The aim is to find the share of Te replaced by Se that brings the lattice parameter b of BiSbTe3 (single layer) to 7.485 Å within 0.020 Å, using PET-OMat-S calculations performed in UPET 0.3.1. The available runs are restricted to the settings 0, 33.3, 66.7, 83.3 and 100 %.

At 66.7 %, the first run yields 7.300 Å. As the value is too low and its dependence on the setting is not yet known, the next run is placed at 0 %. It gives 7.619 Å.

From the last two runs, a linear estimate puts the target at approximately 28 %. The next run is therefore at 33.3 %, the nearest setting available, and gives 7.472 Å. This lies within the tolerance, and the search is complete after three runs.